This section determines the biaxial strain in the (001) plane at which SiSe2 (Ibam) attains a volume per atom of 27.265 Å³, with a tolerance of 0.080 Å³. All runs use rev-vdW-DF2 in VASP. Calculations can be run only at the settings -1.5, -0.75, 0, +0.75 and +1.5 %.

A first calculation at +1.5 % gives 28.433 Å³.

The value so far is too high. It is known that stretching a crystal usually gives it more volume. The next setting is therefore 0 %, on the side this points to. It gives 27.656 Å³.

A linear estimate from the last two runs puts the target near −0.75 %. We run at −0.75 %, the closest available setting, and obtain 27.213 Å³.

This meets the target of 27.265 Å³ within the tolerance. The search stops after three runs.